Which of 13 crystals of three elements has a volume per atom of 30.4 Å³, within 0.8 Å³? Candidates are calculated one at a time with LDA in SIESTA 5.4.2.

Candidates and their known mean atomic mass:

```
candidate,structure,mean atomic mass (u)
Mn2FeNi,P4/mmm,56.1
AlIn2As3,I-4m2,80.2
InSb3Te6,Cm,124.6
AlCuIr,half-Heusler,94.2
Ti4AlN3,P6_3/mmc,32.6
MgSnTe2,P-6m2,99.6
TaMoS4,Pmmn,67.5
NbMo3S8,Pmm2,53.1
Mg5CdO6,P-6m2,27.5
Hf2NO,R-3m,96.7
BaLiAs,P-6m2,73.1
TaCo2Cu,P4/mmm,90.6
Li8TiO6,R-3,13.3
```

Among crystals of three elements, a higher mean atomic mass has mostly gone with a larger volume per atom in earlier results, so the choice is made with that in mind.

Starting with AlCuIr, the result is 14.6 Å³. Too low. Next is InSb3Te6, which has a higher mean atomic mass (124.6 u), giving 30.8 Å³. Found it. This crystal meets the tolerance after two runs.